## Finding a crystal with a chosen electron affinity among sheets that contain lead

Search over 9 sheets that contain lead for an electron affinity of 4.264 eV, within 0.040 eV. One r2SCAN+rVV10 calculation per candidate, run in VASP 6.6.1.

Earlier calculations give the band gap of each candidate:

```
candidate	form	band gap (eV)
PbI2	single layer	2.946
SnPbO2	single layer	2.980
PbBi2Te4	2 layers	0.925
PbBr2	3 layers	2.968
PbIF	2 layers	2.455
PbSe	3 layers	1.320
Pb2TeSe	single layer	1.175
PbPTe3	2 layers	1.239
PbSb2Te4	single layer	0.997
```

For sheets that contain lead, earlier results link band gap and electron affinity: where the band gap is larger, the electron affinity is mostly smaller. This sets the order of the search.

The search starts at SnPbO2, which gives an electron affinity of 1.942 eV. Below target. Next is PbBi2Te4, with a smaller band gap of 0.925 eV: 4.347 eV. Linear estimate: target near band gap 0.996 eV. PbSb2Te4, at 0.997 eV, is closest among those left and gives 4.239 eV. This crystal matches the target within the tolerance, which ends the search after three runs.